I looked for the pressure that brings the volume per atom of In2Cu2TeS3 (C2) to 22.67 Å³, within 0.06 Å³, using MACE-MPA-0+D3(BJ) in MACE. The calculations can only be done at 0, 1, 2, 3 and 4 GPa. Any answer has to come from that set.

At 0 GPa, the first calculation comes out at 23.03 Å³.
As the value is too high and pressure lowers the volume per atom, the search shifts to 1 GPa. That run gave 22.68 Å³.
Good enough, as it's inside the tolerance, and the search ends there.